### Y2ScInN4 (Pmmm): shear strain between [100] and [010] needed for a chosen band gap

Goal: find the shear strain between [100] and [010] at which the band gap of Y2ScInN4 (Pmmm) reaches 0.54 eV, within 0.01 eV. Calculations with PBE in VASP answer this. Possible settings: 0, +2.25, +4.5 and +6.75 % only.

First run at 0 % gives 0.65 eV.

Result too high at the extreme setting used first. Only one side is left to try, starting with +2.25 %: 0.60 eV.

A straight line through the last two runs reaches the target at about +4.9 %. The nearest available setting is +4.5 %, which gives 0.54 eV.

The search ends with this run, as the result lies within the tolerance.

The runs, in the sequence they were carried out:

| strain (%) | band gap (eV) |
|---|---|
| 0 | 0.65 |
| 2.25 | 0.60 |
| 4.5 | 0.54 |